## The band gap of crystals of space group Imm2 and the closest match to a target

Of 10 crystals of space group Imm2, one is sought whose band gap comes to 0.437 eV, within 0.040 eV. Each candidate is calculated in turn with PBE+D3(BJ) in CP2K 2026.2.

The formation energy of each candidate is known from earlier calculations and is listed below.

| candidate | formation energy (eV/atom) |
|---|---|
| GaIn2Sb2As | −0.0994 |
| GaIn2AsP2 | −0.2665 |
| Ge2N2O | −0.4546 |
| AlB7As8 | 0.5675 |
| Al2GaSbAs2 | −0.2639 |
| GaIn2As2P | −0.1962 |
| LaZnCu | −0.2436 |
| Na2In2SeO3 | −1.3061 |
| GeSn2Pb3 | 0.2305 |
| In3SbAs2 | −0.1296 |

Among crystals of space group Imm2, a higher formation energy has mostly gone with a smaller band gap in earlier results, and the search uses this as a guide.

The calculation for GeSn2Pb3 comes first and yields 0.000 eV. This is too low, so the next candidate has a lower formation energy: GaIn2Sb2As, at −0.0994 eV/atom. It gives 0.000 eV. Since the value lies below the target, GaIn2AsP2 is chosen next for its lower formation energy of −0.2665 eV/atom. It yields 0.458 eV. This crystal meets the target of 0.437 eV within the tolerance and is the one that was looked for.